This entry records a search over share of O replaced by F for HfO2 (rutile). The target is a lattice parameter a of 4.91 Å, within 0.01 Å, and each run is a PBE calculation in GPAW. The available runs cover 0, 6.25, 12.5 and 25 % and nothing in between.

The run at 12.5 % comes out at 4.95 Å. Since the result is too high and one point gives no direction, I add a run at 25 %. It gives 5.12 Å. Since the last step took the value away from the target, I go to 0 % instead. It gives 4.88 Å. The target lies between the results at 0 % and 12.5 %, so I run 6.25 %, between them. It gives 4.91 Å. That is within the tolerance, so I ended the search here after four runs.